**Finding the biaxial strain in the (001) plane that gives Sc3AlN4 (Cmmm) the wanted density**

We look for the biaxial strain in the (001) plane that brings the density of Sc3AlN4 (Cmmm) to 4.21 g/cm³, to within 0.01 g/cm³, calculating with RPBE in SIESTA. Only the settings -1.6, -0.8, 0, +0.8 and +1.6 % were available for the calculations.

Our first run is at +0.8 %, and it comes out at 4.06 g/cm³. The value so far is too low. Since stretching a crystal usually lowers its density, the next setting should lie on the side that corrects this, so we try 0 %, which gives 4.11 g/cm³. Drawing a straight line through the last two results, we expect the target at about −1.60 %. The nearest setting we can use is −1.6 %. It gives 4.21 g/cm³. That is close enough to the target of 4.21 g/cm³, and the search stops after three runs.

Below is the full list of runs from this part of the work, in chronological order.

| strain (%) | density (g/cm³) |
|---|---|
| 0.8 | 4.06 |
| 0 | 4.11 |
| −1.6 | 4.21 |